## A set maximum zone-centre phonon frequency without LO shift sought among crystals that contain titanium

Aim of this series: pick out, from 10 crystals that contain titanium, a crystal with a maximum zone-centre phonon frequency without LO shift of 997.9 cm⁻¹ within 30.0 cm⁻¹, calculating one candidate at a time with PET-OMat-S+D3(BJ) in UPET 0.3.1. Known beforehand, the mean atomic mass of each candidate is listed below.

```json
[
  {"candidate": "SrLiTiH6 (F-43m)", "mean atomic mass (u)": 16.5},
  {"candidate": "TiC (zinc blende)", "mean atomic mass (u)": 29.9},
  {"candidate": "TiSnSe2S2 (P3m1)", "mean atomic mass (u)": 64.8},
  {"candidate": "TiSn2Se3S3 (P3m1)", "mean atomic mass (u)": 68.7},
  {"candidate": "TiSn3SeS7 (Cm)", "mean atomic mass (u)": 58.9},
  {"candidate": "Ti2NbVO8 (Cm)", "mean atomic mass (u)": 30.6},
  {"candidate": "TiSnS4 (P3m1)", "mean atomic mass (u)": 49.1},
  {"candidate": "TiGeC2 (P6_3mc)", "mean atomic mass (u)": 36.1},
  {"candidate": "BaTiO3 (R3m)", "mean atomic mass (u)": 46.6},
  {"candidate": "Ti3GeO8 (P312)", "mean atomic mass (u)": 28.7}
]
```

Previous results for crystals that contain titanium had shown that the maximum zone-centre phonon frequency without LO shift was mostly lower where the mean atomic mass was higher. This was used to pick candidates.

First candidate: TiSnS4. Its maximum zone-centre phonon frequency without LO shift came out as 374.9 cm⁻¹. Below target, so the search went to Ti3GeO8, whose mean atomic mass of 28.7 u is lower. Result: 1006.3 cm⁻¹. Done: Ti3GeO8, at 1006.3 cm⁻¹, met the target after two runs in all.